## Screening crystals of space group I4/mcm for a target maximum zone-centre phonon frequency without LO shift

Which of 12 crystals of space group I4/mcm has a maximum zone-centre phonon frequency without LO shift of 227 cm⁻¹, to within 40 cm⁻¹? I answer it with PBEsol in the unnamed code, one candidate after another.

We already have the volume per atom for every candidate from earlier calculations. They are:

```
candidate  volume per atom (Å³)
Th2InH4                    13.7
Th2Tl                      29.8
Ti5AlSb2                   17.4
LuTlTe2                    32.4
Al5Ni                      15.5
Zr2Fe                      18.0
Al5Pt                      16.7
SrB2C2                     11.6
In2Ag                      21.8
Nb2Ni                      15.2
Zr2Ni                      17.7
Th2Sn                      30.0
```

Among crystals of space group I4/mcm, a larger volume per atom mostly goes with a lower maximum zone-centre phonon frequency without LO shift, according to earlier results. That guides which candidate I try.

The first candidate is Al5Pt, with a maximum zone-centre phonon frequency without LO shift of 455 cm⁻¹. Too high, so I move to a larger volume per atom. In2Ag has 21.8 Å³ and comes out at 173 cm⁻¹. Since the result lies below the target, I pick Zr2Fe, whose volume per atom is smaller at 18.0 Å³. It gives 254 cm⁻¹. That is within the tolerance, so this is the crystal the search was for.